Which of 11 crystals of space group Amm2 has a mean nearest-neighbour distance of 2.813 Å, within 0.040 Å? The mean nearest-neighbour distance is calculated for one candidate at a time with PBEsol in VASP 6.6.1.

Each candidate's mean atomic mass, known in advance, is given below.

```
candidate    mean atomic mass (u)
HfTiAl4O10                  30.89
La3Ga2InPt3                139.58
TaW2CN2                     98.11
TaWMo2P4                    85.07
MoPbO5                      54.73
Hf3Ti3Al2Pt                103.12
La2PdSi6                    61.42
AgAu2Pd3                   136.84
WMo                        139.90
Ni4CuAuSn2                  91.59
BaCdPb2                    166.03
```

Candidates are selected according to a trend among crystals of space group Amm2: earlier results show that a higher mean atomic mass mostly goes with a larger mean nearest-neighbour distance. The first candidate, Hf3Ti3Al2Pt, gives a mean nearest-neighbour distance of 2.724 Å. To raise the result, AgAu2Pd3, with a higher mean atomic mass of 136.84 u, is calculated next: 2.786 Å. The search ends here, as this crystal fulfils the requirement.